## Search among crystals that contain antimony for a given transverse speed of sound

Target: a transverse speed of sound of 2.78 km/s ± 0.04 km/s. Candidates: 12 crystals that contain antimony. Method: PET-OMat-S+D3(BJ), UPET, one candidate per run. Known mean atomic mass of the candidates:

| candidate | structure | mean atomic mass (u) |
|---|---|---|
| Ga2B2Sb2AsP | Pm | 63.8 |
| Al7Sb3As3P | P1 | 57.8 |
| Y3Al3InSbN8 | Pm | 43.5 |
| GaInSb2 | Pmc2_1 | 107.0 |
| Al5BiSb4 | R3m | 83.1 |
| AlInSbAs | Pm | 84.6 |
| Mg2Ge2SbAs3 | C2 | 67.5 |
| Cs5Sr2Bi2Sb | I4mm | 138.0 |
| GaAlSb2 | R3m | 85.1 |
| AlIn3Sb2P2 | Amm2 | 84.6 |
| Ga2InSb3 | P6_3mc | 103.3 |
| TaNbSb2 | Cc | 129.3 |

For crystals that contain antimony, previous results show that the transverse speed of sound is mostly lower where the mean atomic mass is higher. The next candidate is chosen with this in mind.

1. First to be calculated is Cs5Sr2Bi2Sb, with 1.32 km/s.
2. Since the value lies below the target, Al7Sb3As3P is chosen for its lower mean atomic mass of 57.8 u. Its result is 3.04 km/s.
3. Joining the two latest results by a straight line places the target near a mean atomic mass of 69.9 u. Mg2Ge2SbAs3, with 67.5 u, is the nearest remaining candidate and yields 2.29 km/s.
4. Estimate (straight line through the last two results): mean atomic mass about 61.2 u. Nearest remaining: Ga2B2Sb2AsP (63.8 u). Result: 2.80 km/s.

The crystal sought has thus been found, and the search is complete.